# Selecting from crystals of three elements by transverse speed of sound

We have 12 crystals of three elements and want one with a transverse speed of sound of 1.918 km/s, allowing 0.200 km/s. Calculations with PET-OMAD-S in UPET are made for one candidate at a time.

For each candidate, the table lists the mean nearest-neighbour distance from earlier calculations.

```
candidate                  mean nearest-neighbour distance (Å)
BaBrF (P4/nmm)                                           2.891
ZnHg3Se4 (P3m1)                                          2.573
Al5InP6 (Cm)                                             2.376
HfSiO (P4/nmm)                                           2.209
HfNb2Si6 (C222)                                          2.586
ZrTi2B6 (R-3m)                                           1.980
Be2TeSe (P-4m2)                                          2.299
Ba3CdF8 (Pm-3m)                                          2.480
Hf3WO8 (P-4m2)                                           2.065
Sc3AlN4 (I4/mmm)                                         2.146
HfMoAs2 (Imm2)                                           2.584
PbTiO3 (cubic perovskite)                                2.122
```

Among crystals of three elements, a larger mean nearest-neighbour distance has mostly gone together with a lower transverse speed of sound in earlier results, and this guides our choice.

1. We begin with HfMoAs2, for which the calculation gives 2.906 km/s.
2. Since we are above the target, we choose a crystal with a larger mean nearest-neighbour distance. BaBrF, at 2.891 Å, gives 1.805 km/s.

This crystal meets the requirement, which completes the search.